Calculations with PBEsol, carried out in GPAW, are used to find the pressure that brings the lattice parameter c of Ni2HN (P-4m2) to 4.649 Å, within 0.003 Å. Runs exist for 0, 4, 8 and 16 GPa only.

The first run, at 0 GPa, gives 4.687 Å. So far the result is too high, and pressure usually shortens the lattice parameters. The search therefore moves to 4 GPa, which gives 4.667 Å. On a straight line through the previous two results the target falls at about 7.6 GPa. Running at 8 GPa, the nearest setting, gives 4.649 Å. Here the result is close enough to 4.649 Å to fall within the tolerance, which ends the search.